How I picked one of the crystals that contain sulfur for its electronic permittivity

To find which of 11 crystals that contain sulfur reaches an electronic permittivity of 9.071 (within 0.300), I ran PBE+D3(BJ) in VASP 6.6.1 on one candidate after another.

Here is the band gap for each candidate, taken from earlier calculations:

```
candidate   structure  band gap (eV)
ZrS2        CdI2 type           0.65
HfSnS4          P-3m1           0.91
W2SeS3             Cm           0.88
Na2SO4           Fddd           5.21
SiSeS            P3m1           0.59
MgAl2Se2S2       R-3m           2.32
W3MoS8            R3m           0.88
Al4SeS3          P3m1           1.29
AlPS4            P222           2.51
PtSO              R3m           1.14
HfS2        CdI2 type           0.86
```

For crystals that contain sulfur, earlier results show that those with a larger band gap mostly have a lower electronic permittivity, so I used that to guide the choice.

The first candidate is Na2SO4, and its electronic permittivity comes out as 2.261. To bring the value up, MgAl2Se2S2 is chosen for its smaller band gap (2.32 eV). Result: 5.431. That is too low. The next candidate has a smaller band gap. It is ZrS2, at 0.65 eV, and it gives 10.124. The straight line through the last two points hits the target around a band gap of 1.02 eV. HfSnS4 is closest among the rest, with 0.91 eV, and gives 8.232. The value is too low, so HfS2 is tried next for its smaller band gap of 0.86 eV. It gives 9.031. So this crystal is the answer, after five runs.